Finding a crystal with a specified Young's modulus among crystals that contain gallium

The search is for a crystal among 11 crystals that contain gallium whose Young's modulus is 416.2 GPa within 20.0 GPa. Calculations with PET-OMat-S in UPET are done for one candidate at a time.

Values of mean nearest-neighbour distance known from earlier calculations are listed below for each candidate:

```
candidate,mean nearest-neighbour distance (Å)
GaIn3Sb2As2 (Pmm2),2.69
Y5GaN6 (P-6m2),2.28
GaInAg2Te4 (Aem2),2.73
Al2GaN3 (I4/mmm),2.04
TiGa2Ag (P4/mmm),2.82
SrAlGaSe4 (P4/nbm),2.55
BaGa3Cu (I4mm),2.74
ScAl2GaInN5 (Cm),1.96
Al2GaIn5As8 (Pm),2.56
GaB4PN4 (R3m),1.63
Ga2CdSiAs4 (I-42m),2.45
```

The choice was guided by a trend seen in earlier results for crystals that contain gallium: a larger mean nearest-neighbour distance mostly comes with a lower Young's modulus.

1. BaGa3Cu was calculated first and gives 69.7 GPa.
2. To bring the result up, ScAl2GaInN5 was tried, having a smaller mean nearest-neighbour distance of 1.96 Å. It gives 197.9 GPa.
3. Too low a value is obtained, so the search moves to a smaller mean nearest-neighbour distance. GaB4PN4, at 1.63 Å, gives 426.1 GPa.

The search therefore stops here, since this is the crystal that was sought.